Out of 16 crystals that contain lithium, we want the one with a density of 6.13 g/cm³ within 0.20 g/cm³. The density comes from PET-MAD-S 1.6 calculations in UPET, done candidate by candidate.

Each candidate's mean atomic mass is known in advance and given below.

| candidate | mean atomic mass (u) |
|---|---|
| Li2PdPt2SN8 (C2/m) | 47 |
| Li3ScCl4F2 (I4/mmm) | 25 |
| LiPF4 (P-43m) | 19 |
| Li4NF (I4_1/a) | 10 |
| Li2InRh (F-43m) | 58 |
| Li2CuSb (F-43m) | 50 |
| Li4GeCS6 (Cm) | 25 |
| Cs2LiGaF6 (P-3m1) | 46 |
| LiAg5Pb2 (Pm) | 120 |
| Li3As (P6_3/mmc) | 24 |
| LiMgAs (P4/nmm) | 35 |
| Li2TaNbN2Cl2 (P-6m2) | 48 |
| Li5GaTeN2 (P4/mmm) | 29 |
| Li2CuAgF4 (P-3m1) | 33 |
| Li4HN (I4_1/a) | 7 |
| Li3Cd (Fm-3m) | 33 |

Earlier results for crystals that contain lithium show that those with a higher mean atomic mass mostly have a higher density. We use this to guide the choice among the candidates.

The first candidate is Cs2LiGaF6. Its density comes out as 4.49 g/cm³. Below target, so we go to Li2InRh, whose mean atomic mass is higher at 58 u. Result: 6.27 g/cm³. That is close enough to 6.13 g/cm³, and this crystal is the one we were after.